Which strain along [100] under uniaxial stress gives LiGaO2 (P4/mmm) a volume per atom of 8.29 Å³, within 0.01 Å³, is the question here, and calculations with LAK in VASP settle it. Runs are available at -3.6, -2.4, -1.2 and 0 % and at no other settings.

We begin at 0 % and obtain 8.53 Å³. The current result is too high, and stretching a crystal usually gives it more volume. The next run therefore uses -1.2 % and yields 8.45 Å³. Drawing a straight line through the two latest results puts the target near -3.6 %. At -3.6 %, the closest setting on offer, the result is 8.29 Å³. The value now falls within the tolerance, which ends the search after three runs.